At what biaxial strain in the (001) plane does Sc3InN (Pm-3m) reach a maximum zone-centre phonon frequency without LO shift of 456 cm⁻¹, to within 6 cm⁻¹? I run PBE calculations in CP2K 2026.2 to answer that. I can run the calculations at -4.5, -3, -1.5 and 0 % and at no other settings.

Starting at −4.5 %, I get a value of 581 cm⁻¹.
The first run was made at an extreme of the available settings, and the value obtained was too high. Only the settings on one side therefore remain, and −1.5 % is taken next. It gives 494 cm⁻¹.
The linear estimate from the last two runs puts the target at about −0.2 %. At 0 %, the closest setting I can use, the value is 456 cm⁻¹.
This lies within the tolerance, so I stop the search.

I put all the runs described so far into the following table, in the order I made them.

| strain (%) | max. phonon at Γ, no LO shift (cm⁻¹) |
|---|---|
| −4.5 | 581 |
| −1.5 | 494 |
| 0 | 456 |